The aim here is to find the pressure at which NiSe (NiAs type) has a minimum optical phonon frequency of 110.4 cm⁻¹, to within 0.8 cm⁻¹, using r2SCAN in GPAW. Runs are only possible at the following settings: 0, 2.5, 5 and 7.5 GPa.

Our first run is at 0 GPa and gives 98.9 cm⁻¹.

With the first run already at an end of the range and its value too low, there was just one direction left to go. Moving that way to 2.5 GPa gave 104.8 cm⁻¹.

A linear estimate from the last two results puts the target near 4.9 GPa. We therefore run at 5 GPa, the closest available setting, and obtain 110.4 cm⁻¹.

This meets the tolerance, and the search ends here, having taken three runs in total.